This section finds the biaxial strain in the (001) plane that gives Pb5Te4S (I4/mmm) a minimum direct gap of 0.439 eV, within 0.010 eV. All runs used PBE as implemented in VASP. Only -1.5, -0.75, 0, +0.75 and +1.5 % are available as settings for the runs.

The first run, at 0 %, gives 0.497 eV. Since the result is too high, we tried +0.75 % to see the trend. It gives 0.542 eV. The linear estimate is -0.97 %. The nearest setting we can use is -0.75 %. It gives 0.445 eV. The target was 0.439 eV, and this result is within the tolerance. The search ended after three runs.